## Finding the biaxial strain in the (010) plane at which Ga2O3 (C2/m) reaches a given density

Question: which biaxial strain in the (010) plane gives Ga2O3 (C2/m) a density of 5.558 g/cm³, to within 0.006 g/cm³? Runs with Quantum ESPRESSO at the PBE level settle it. The calculations are limited to 0, +0.5, +1 and +1.5 %.

At 0 %, the starting value is 5.676 g/cm³.

So far the result is too high, and stretching a crystal usually lowers its density. The search therefore moves to +0.5 %, with 5.635 g/cm³.

A straight line through the last two runs reaches the target near +1.44 %. The nearest available setting, +1.5 %, gives 5.554 g/cm³.

That is within tolerance, so no further run is needed. The search took three runs.